The question is which share of Se replaced by S gives VCu3Se4 (P-43m) a density of 5.06 g/cm³, to within 0.08 g/cm³. I answered it with LDA calculations in GPAW. Runs are only available at 0, 25, 50, 75 and 100 %.

I started at 25 % and got 5.41 g/cm³. Too high, but one run can't show which way to move. A second run at 0 %: 5.75 g/cm³. Drawing a straight line through the last two results gives about 51 %. At 50 %, the closest setting, the result is 5.04 g/cm³. Close enough to 5.06 g/cm³, so that ends the search after three runs.